Target elastic constant C44 in crystals of space group P-3m1 that contain tin: a candidate search

Which of 12 crystals of space group P-3m1 that contain tin has an elastic constant C44 of 54.58 GPa, within 3.00 GPa? This was determined by calculating the elastic constant C44 of one candidate at a time in the unnamed plane-wave code with PBEsol. For each candidate, mean nearest-neighbour distance is already known from earlier calculations and is listed here:

```
candidate   mean nearest-neighbour distance (Å)
CuAu5Sn6                                   2.75
Nb3SnPb2O9                                 2.18
CuAu2Sn3                                   2.70
Ba3Ti2SnO9                                 2.15
AuRhSn2                                    2.70
Ge2SnS3                                    2.71
In2Au2Sn                                   2.81
NiPdSn2                                    2.61
NiSn2                                      2.58
CoCuSn2                                    2.55
Ba3HfSn2O9                                 2.23
AgAuPd2Sn2                                 2.73
```

For crystals of space group P-3m1 that contain tin, earlier results show that a larger mean nearest-neighbour distance mostly goes with a lower elastic constant C44. This was used to guide the choice.

The search begins with NiPdSn2. Its elastic constant C44 comes out as 75.77 GPa.

The value is too high. A candidate with a larger mean nearest-neighbour distance, In2Au2Sn at 2.81 Å, was calculated next and yields 10.87 GPa.

To bring the result up, AuRhSn2 was tried, having a smaller mean nearest-neighbour distance of 2.70 Å. It gives 53.65 GPa.

This crystal is thus the one that was sought, found after three runs.